We sought the crystal among 11 crystals of space group P4/mmm that contain ruthenium whose maximum zone-centre phonon frequency without LO shift is 371.53 cm⁻¹, within 8.00 cm⁻¹. The maximum zone-centre phonon frequency without LO shift was calculated for one candidate at a time with PBE in GPAW.

Previous calculations give the mean nearest-neighbour distance of all candidates. They are summarised in the table that follows.

```
candidate  mean nearest-neighbour distance (Å)
ScHfRu2                                   2.79
CoRuSi2                                   2.46
Al2CuRu                                   2.59
RuW                                       2.75
Co2RhRu                                   2.58
NiRu                                      2.60
TaNi2Ru                                   2.63
IrRu                                      2.71
TiRu2Mo                                   2.65
TaCo2Ru                                   2.64
Al2CoRu                                   2.53
```

In earlier results for crystals of space group P4/mmm that contain ruthenium, crystals whose mean nearest-neighbour distance is larger mostly have a lower maximum zone-centre phonon frequency without LO shift. We rely on this trend when selecting candidates. The first calculation, for IrRu, gave 168.36 cm⁻¹. To raise the result, the next candidate needed a smaller mean nearest-neighbour distance. CoRuSi2, with 2.46 Å, gave 445.52 cm⁻¹. Drawing a straight line through the last two results gives a mean nearest-neighbour distance of about 2.53 Å for the target. We chose Al2CoRu, at 2.53 Å, and obtained 376.77 cm⁻¹. It is therefore the crystal that was looked for. The search required three runs.